## Screening point defects in crystals that contain selenium for a chosen value of change in volume per atom

Among 11 point defects in crystals that contain selenium, I searched for one with a change in volume per atom of 1.47 %, to within 0.20 %, calculating candidates one by one with r2SCAN in the unnamed code. For reference, here is the distance to the site's neighbours of every candidate from earlier calculations.

| candidate | crystal structure | defect | mean distance to neighbours (Å) |
|---|---|---|---|
| LaGaSe2O | Pca2_1 | Ge-doped, cell of 40 atoms | 2.517 |
| Cd5Te2SeS2 | R3m | As-doped, cell of 30 atoms | 2.577 |
| Ti3Se4 | P6_3/m | Br-doped, cell of 28 atoms | 2.703 |
| Cd3TeSe2 | P3m1 | 12.5% P | 2.502 |
| BaAl2Se2S2 | Cccm | O-doped, cell of 28 atoms | 1.775 |
| Zn3SeS2 | P3m1 | I-doped, cell of 48 atoms | 2.838 |
| Ge2SnTe2Se | Cm | Bi-doped, cell of 24 atoms | 3.081 |
| ZnNiSe2 | R-3m | In-doped, −1.6% biaxial strain in the (0001) plane, cell of 28 atoms | 2.749 |
| GaAgSe2 | I-42d | P-doped, cell of 32 atoms | 2.370 |
| ZnAlInSe4 | I-4 | N-doped, cell of 35 atoms | 2.018 |
| AlAgSe2 | I2_12_12_1 | Pb-doped, −1.5% biaxial strain in the (100) plane, cell of 32 atoms | 2.921 |

In earlier results for point defects in crystals that contain selenium, the distance to the site's neighbours and the change in volume per atom mostly rise together, with a larger distance to the site's neighbours usually meaning a larger change in volume per atom. This guides my choice.

The first run, on I-doped Zn3SeS2, gives 1.81 %.

The result is too high. Next is Br-doped Ti3Se4, whose distance to the site's neighbours is smaller at 2.703 Å, and it gives 0.36 %.

The last two results define a straight line that reaches the target at a distance to the site's neighbours of about 2.806 Å. Of the candidates not yet calculated, In-doped ZnNiSe2 (2.749 Å) is closest, and its result is 1.43 %.

That matches the target of 1.47 %, so the search ends here after three runs.